I went looking among 8 films with (110) faces that contain oxygen for one with a band gap of 3.28 eV (tolerance 0.20 eV), running the unnamed code with PBEsol on one candidate after another. The table below lists the mean nearest-neighbour distance of each candidate, which I took from earlier calculations.

| candidate | crystal structure | film | mean nearest-neighbour distance (Å) |
|---|---|---|---|
| Ti3Pb2O8(110) | C2/m | 5.3 Å | 1.917 |
| Mg3Zn2O5(110) | I4/mmm | 8.5 Å | 2.098 |
| Ti3SeO5(110) | – | 10 Å, Se at the surface | 1.980 |
| YPO4(110) | I4_1/amd | 4.9 Å | 1.668 |
| NbRuO2(110) | – | 8 Å, Ru at the surface | 2.019 |
| Eu3Y2O5(110) | – | 9 Å, Y at the surface | 2.347 |
| ZrTiO4(110) | C2/m | 11.0 Å | 1.878 |
| HfSiO4(110) | I4_1/amd | 9.3 Å | 1.717 |

For films with (110) faces that contain oxygen, previous results suggest that a larger mean nearest-neighbour distance tends to mean a smaller band gap, and I picked candidates accordingly. For HfSiO4(110), my first calculation, I got 4.48 eV. Too high. Next I took ZrTiO4(110), whose mean nearest-neighbour distance is larger (1.878 Å), and got 3.29 eV. So this one fits, and I did not need to look further.